This workflow looks for the pressure that brings the density of ZrSnPb2O6 (Fm-3m) to 8.81 g/cm³, with a tolerance of 0.02 g/cm³. The calculations use PET-MAD-S 1.6 in UPET. Runs are available only at the following settings: 0, 2.5, 5 and 7.5 GPa.

Starting at 2.5 GPa, the calculation returns 8.71 g/cm³.
A result that is too low can be corrected with a known relation, namely that pressure raises the density. Following it, the search continues at 5 GPa, which gives 8.82 g/cm³.
That is close enough to the target of 8.81 g/cm³, and the search stops after two runs.
From an interpolation between the calculated runs, the value of exactly 8.81 g/cm³ corresponds to about 4.77 GPa.